The aim is to find the share of Se replaced by Te at which the lattice parameter b of Pb2SeS (R-3m) reaches 4.35 Å, within 0.01 Å. Calculations with PET-OMat-S in UPET 0.3.1 answer this. Only the settings 0, 25, 50, 75 and 100 % are accessible in the calculations.

The initial setting is 100 %. It gives 4.43 Å. The first run was made at an extreme setting. Its result was too high. This left only the settings on one side as candidates. The next choice was 50 %, which gave 4.38 Å. A linear estimate from the last two results points to about 20 %. The run at 25 %, the closest available setting, gives 4.35 Å. The target was 4.35 Å, and this result lies within the tolerance. The search therefore ends.